Finding the pressure at which CO2 (R-3c) reaches a set minimum direct gap

At which pressure does the minimum direct gap of CO2 (R-3c) reach 7.54 eV, within 0.01 eV? I answer this with r2SCAN+rVV10 calculations in VASP. The geometries come from a prior relaxation carried out with HSE06+D3. In this workflow I am limited to the settings 0, 1, 2, 3 and 4 GPa.

I start at 3 GPa, which gives 7.47 eV. Since the result is too low and one point does not show the direction, I add a run at 4 GPa. It yields 7.54 eV. The value is within the tolerance, which completes the search in two runs.